# Finding the pressure that gives Ta3Ru5W2 (P2/m) a chosen lattice parameter a

Sought: the pressure at which Ta3Ru5W2 (P2/m) has a lattice parameter a of 6.937 Å, within 0.006 Å. Calculations with PBE in VASP. Calculations can be run at 0, 4, 8, 12 and 16 GPa and at no other settings.

Run 1 at 0 GPa: 6.967 Å. 8 GPa comes next, because the value is too high and pressure usually shortens the lattice parameters. It yields 6.903 Å. A straight line through the last two runs reaches the target at about 3.7 GPa. The nearest available setting, 4 GPa, gives 6.934 Å. That matches 6.937 Å within tolerance, and the search stops here, after three runs.